Calculations with PET-OMat-S, run in UPET 0.3.1, are used here to find which of 17 crystals of space group I4mm has a Debye temperature of 484.1 K, within a tolerance of 20.0 K, testing one candidate at a time. The mean atomic mass of every candidate is already known and is listed in the table below.

\begin{tabular}{lr}
\hline
candidate & mean atomic mass (u) \\
\hline
Hf2Ti2NbN5 & 61.6 \\
ZrHfCrN3 & 60.6 \\
AlNiPt & 93.6 \\
AlCoRu & 62.3 \\
InFeMo & 88.9 \\
SrAg2BiP & 108.7 \\
ZrHf2CN2 & 81.4 \\
LaRhSn3 & 119.6 \\
ZrHfTiN3 & 59.9 \\
CoIrRu & 117.4 \\
YNbPd & 96.1 \\
Cs2SnICl5 & 76.5 \\
SrPtSn3 & 127.8 \\
Ta4CrRu3N4 & 94.6 \\
BaCuSn3 & 111.4 \\
CoCuPt & 105.9 \\
InSnBi & 147.5 \\
\hline
\end{tabular}

In earlier results for crystals of space group I4mm, the mean atomic mass and the Debye temperature have mostly moved in opposite directions, so that a higher mean atomic mass meant a lower Debye temperature. The search follows this trend.

First in line is Ta4CrRu3N4, with a result of 455.7 K.

To bring the value up toward the target, we take AlNiPt, with a lower mean atomic mass of 93.6 u. Its result is 327.1 K.

The rule of thumb does not hold for AlNiPt, whose result moved away from the target. Other things besides the mean atomic mass matter, so the search continues. Since the value falls short, the search moves to Cs2SnICl5, whose mean atomic mass of 76.5 u is lower. It gives 111.2 K.

The result for Cs2SnICl5 moved away from the target, against the rule of thumb, so the mean atomic mass is not all that counts. The search goes on. Since the value falls short, the search moves to ZrHfTiN3, whose mean atomic mass of 59.9 u is lower. It gives 583.8 K.

A linear estimate from the two latest results suggests a mean atomic mass of roughly 63.4 u. Among those not yet tried, AlCoRu is nearest, with 62.3 u. Its result is 478.1 K.

This is close enough to the target of 484.1 K, so this crystal is the one the search was looking for, found after five runs.